Among 12 crystals of space group P3m1 that contain sulfur, we looked for one with a volume per atom of 23.90 Å³, within 0.40 Å³. The volume per atom was calculated with PBE in GPAW, candidate by candidate. Each candidate came with a known mean atomic mass, shown below.

| candidate | mean atomic mass (u) |
|---|---|
| Zn6SeS5 | 52.6 |
| Ba2SO | 80.7 |
| Hg6SeS5 | 120.2 |
| K2Ge2CS | 44.6 |
| Cd6SeS5 | 76.1 |
| ZnPb2SeS2 | 103.8 |
| Cd3SnSe2S2 | 84.8 |
| Co2Pd2Te2SeS | 87.1 |
| CdHgTeS | 118.2 |
| MnCdS2 | 57.9 |
| NaAlS2 | 28.5 |
| Zn5CdSeS5 | 56.5 |

Earlier results for crystals of space group P3m1 that contain sulfur showed a pattern. Those with a higher mean atomic mass mostly had a larger volume per atom. This guided the choice. We started with Cd6SeS5. It gave 26.47 Å³. This was too high. We picked MnCdS2, with a lower mean atomic mass of 57.9 u. The result was 24.08 Å³. This was the crystal we were looking for. The search stopped.